Aim of this experiment: find the share of Fe replaced by Co that brings the lattice parameter a of FeMoB (P-62m) to 5.81 Å (tolerance 0.01 Å). Method: MACE-MPA-0, as implemented in MACE. For this question, only the settings 0, 33.3, 66.7 and 100 % are open to us in the runs.

The starting point is 66.7 %, with a result of 5.73 Å. The value is below the target. A single run does not show the direction, so we try 100 % next and obtain 5.71 Å. That moved away from the target, so the next run is at 33.3 %, on the other side. Result: 5.76 Å. Right direction, not far enough. A run at 0 % gives 5.81 Å. At 0 %, with 5.81 Å, the target of 5.81 Å is met after four runs.